Finding the pressure that gives Ge5C7 (Cm) a target density

For Ge5C7 (Cm), we look for the pressure that gives a density of 5.316 g/cm³ within 0.010 g/cm³, using r2SCAN calculations in the unnamed plane-wave code. We restrict the calculations to the settings 0, 2, 4 and 6 GPa, since the setup admits no others.

Starting at 2 GPa, we find 5.152 g/cm³.
So far the value is too low. We know that pressure raises the density. The next run therefore uses 6 GPa and returns 5.318 g/cm³.
The value falls within the tolerance. We stop the search.